## The lattice parameter b of WMoSe4 (single layer) as a function of the share of Se replaced by S

For WMoSe4 (single layer), the aim is a lattice parameter b of 5.76 Å, within 0.01 Å, and the quantity to be varied is the share of Se replaced by S. The calculations were carried out at the PBE level in VASP 6.6.1. Calculations are, however, available only at 0, 25, 50, 75 and 100 %, so the answer must be drawn from these settings alone.

We begin at 100 %, which gives 5.52 Å.

At the extreme setting tried first, the value came out too low. This leaves only the settings on one side of it, and of these 50 % is the next to be tried, yielding 5.62 Å.

Continuing in the same direction to 25 %, one obtains 5.69 Å.

A linear estimate from the last two points places the target near 0 %, so the next run is at 0 %, the closest setting available. It gives 5.75 Å.

The result lies within the tolerance, so no further runs are needed.